I want to know at what biaxial strain in the (001) plane the isotopically pure lattice thermal conductivity at 300 K of CdF2 (fluorite) comes to 4.36 W/(m K), within 0.07 W/(m K), and I determine this from PBEsol calculations run in Quantum ESPRESSO 7.5. Runs are available only at -1.6, -0.8, 0 and +0.8 %.

Starting point: 0 %, with a result of 3.91 W/(m K). The result lies below the target. To see which way the value moves, I made a second run at −0.8 %. It comes out at 4.38 W/(m K).

That meets the target within tolerance. I ended the search after two runs. For exactly 4.36 W/(m K), interpolation between the runs gives roughly −0.766 %.